Which of the crystals of space group Pm has the wanted effective electron mass

Here the candidates are 12 crystals of space group Pm, and the target is an effective electron mass of 0.12 mₑ within 0.02 mₑ. We compute it with PBEsol in VASP 6.6.1 for one crystal at a time.

Previous calculations have already given the minimum direct gap of all candidates, summarised below.

```json
[
  {"candidate": "Si8GeSnC10", "minimum direct gap (eV)": 1.000},
  {"candidate": "Mg3Zn4CdO8", "minimum direct gap (eV)": 0.854},
  {"candidate": "HgSiH2O4", "minimum direct gap (eV)": 1.165},
  {"candidate": "Al3BN4", "minimum direct gap (eV)": 4.256},
  {"candidate": "Si5SnN8", "minimum direct gap (eV)": 3.104},
  {"candidate": "BaZr2PbO6", "minimum direct gap (eV)": 3.467},
  {"candidate": "Y2Al3B3N8", "minimum direct gap (eV)": 1.305},
  {"candidate": "Y3GaN4", "minimum direct gap (eV)": 1.150},
  {"candidate": "ZrSnPb2O6", "minimum direct gap (eV)": 2.582},
  {"candidate": "Mg3Cd3Te4S2", "minimum direct gap (eV)": 0.777},
  {"candidate": "K2H2SO", "minimum direct gap (eV)": 3.128},
  {"candidate": "Mg2Zn2Te3Se", "minimum direct gap (eV)": 0.749}
]
```

For crystals of space group Pm, earlier results suggest a simple rule: a larger minimum direct gap usually means a larger effective electron mass. We let this rule steer the search.

Our first candidate, BaZr2PbO6, gives 0.70 mₑ.

The value exceeds the target. Next is Mg2Zn2Te3Se, with a smaller minimum direct gap, namely 0.749 eV. The calculation gives 0.11 mₑ.

That makes it the crystal we set out to find.